The question here is which strain along [001] under uniaxial stress gives Al4CoNi2Cu (Pmmm) a transverse strain of -0.6 %, within 0.1 %. I calculated it with PET-OMat-S in UPET. I have -1.5, -0.75, +0.75 and +1.5 % to choose from when setting up runs, and nothing in between.

At +0.75 % the result is -0.3 %. The result so far is too high. Since a crystal that is stretched in one direction usually shrinks across it, I moved to +1.5 %, which gives -0.6 %. That is within the tolerance, so the search ends here.